Among 11 crystals of space group I-42d, I search for a density of 4.30 g/cm³ within 0.10 g/cm³, using PET-OMat-S in UPET for one candidate after another.

Below, the candidates are listed with their known mean atomic mass.

```
candidate  mean atomic mass (u)
NaInS2                    50.48
LiAlS2                    24.51
LiGaS2                    35.20
LiInS2                    46.47
MgSiP2                    28.58
AgInTe2                  119.47
MgSnAs2                   73.21
BeGeAs2                   57.87
TlCuSe2                  106.47
CuGeP2                    49.53
Zn2SeS                    60.45
```

I chose candidates with this in mind: among crystals of space group I-42d, earlier results show that the density is mostly higher where the mean atomic mass is higher. For Zn2SeS, the first candidate, I get 4.59 g/cm³. Too high, so next comes BeGeAs2 with a lower mean atomic mass of 57.87 u, giving 4.73 g/cm³. Contrary to the rule of thumb, BeGeAs2 took the value further from the target. The mean atomic mass clearly does not decide everything, and I go on. Since the value is above the target, I choose CuGeP2, whose mean atomic mass is lower at 49.53 u. Its result is 4.31 g/cm³. So this crystal is the one I was looking for, found after three runs.